Finding the pressure that gives LaScO3 (C2/m) the wanted change in volume per atom

To find the pressure that brings the change in volume per atom of LaScO3 (C2/m) to -4.726 %, within a tolerance of 0.300 %, a sequence of CHGNet 0.3.0 calculations was run with the chgnet package. In practice this question can only be addressed at 3, 6, 9 and 12 GPa, since these are the only settings at which runs are possible.

A calculation at 3 GPa provides the starting value of -2.458 %.

A value that is too high at the very end of the range leaves only the settings on one side to be tried, and the search accordingly moved to 9 GPa, where the result was -6.503 %.

Linear estimation from the two most recent results places the target near 6.4 GPa. The closest setting on offer is 6 GPa, where the result is -4.617 %.

The result is therefore close enough to the target, and the search concluded after three runs.

Taken together, these calculations are summarized below in the order in which they were made.

```
pressure (GPa)  change in volume (%)
3                             -2.458
9                             -6.503
6                             -4.617
```